Using PET-OMat-S in UPET, we calculate the maximum zone-centre phonon frequency without LO shift of 8 crystals of space group Cm one by one until one reaches 352.4 cm⁻¹, within 20.0 cm⁻¹.

The table below lists the bulk modulus of each candidate, taken from earlier calculations.

| candidate | bulk modulus (GPa) |
|---|---|
| TiTa3Nb2C3 | 212 |
| In4AuSb5 | 39 |
| AlGa5As2P4 | 71 |
| Nb3CrC2N2 | 293 |
| Ta2FeBiO8 | 165 |
| Ta5NbC2N4 | 292 |
| Hf2CoNi3Si4 | 176 |
| Co3NiRuSi10 | 157 |

For crystals of space group Cm, previous results suggest a simple guide: where the bulk modulus is higher, the maximum zone-centre phonon frequency without LO shift is mostly higher as well. The candidates are picked with this in mind.

The search starts with In4AuSb5, which gives 159.1 cm⁻¹.

That is too low, so the next candidate has a higher bulk modulus: Ta2FeBiO8, with 165 GPa. It gives 810.8 cm⁻¹.

A linear estimate through the last two results gives a bulk modulus of about 76 GPa. Next is AlGa5As2P4, with 71 GPa, the closest among the remaining candidates. The result is 423.8 cm⁻¹.

After three runs, the search ends without a match. The results so far and the rule that guided the search place the wanted crystal at a bulk modulus between 39 GPa and 71 GPa, yet none of the untried candidates falls in that range. The closest result was that of AlGa5As2P4, at 423.8 cm⁻¹.